We want to find the strain along [11-20] under uniaxial stress at which AlInS3 (P6_3/mmc) has a uniaxial stress of 0.296 GPa, give or take 0.050 GPa. To get there, we run SevenNet-l3i5 in SevenNet 0.13.0. The runs are limited to -1, -0.5, +0.5 and +1 %, with nothing in between.

Starting at -1 %, we get -0.563 GPa.

We know that more stretching needs more tensile stress. With the current value too low, the sensible next step is +0.5 %, and that gives 0.263 GPa. This result meets the target within the tolerance, and with two runs made, we're finished.